Calculations with HSE06 in the unnamed plane-wave code are used to find, among 11 crystals of two elements, a crystal with a band gap of 2.374 eV, within 0.200 eV. The candidates are treated one at a time. Prior to these calculations, the crystal structures were relaxed with PBEsol. The mean atomic mass of each candidate is already known and is listed in the following table.

| candidate | mean atomic mass (u) |
|---|---|
| GaSe (I4/mmm) | 74.3 |
| TiO2 (fluorite) | 26.6 |
| InN (rock salt) | 64.4 |
| MnTe (rock salt) | 91.3 |
| Cr2F5 (C2/c) | 28.4 |
| CdTe (wurtzite) | 120.0 |
| Hf8Cr (I4/mmm) | 164.4 |
| ZrTi (P-3m1) | 69.5 |
| HgSe (I4/mmm) | 139.8 |
| Ga2O3 (R-3c) | 37.5 |
| Sc2O3 (C2/m) | 27.6 |

As earlier results for crystals of two elements show, those with a higher mean atomic mass mostly have a smaller band gap, and this relationship informs the order in which candidates are examined.

The search begins with TiO2, for which the calculation gives 2.644 eV.

This value is too high, so a crystal with a higher mean atomic mass is considered next: Cr2F5, whose mean atomic mass is 28.4 u. It gives 2.446 eV.

With this result, the crystal sought has been found, the target of 2.374 eV having been met after two runs.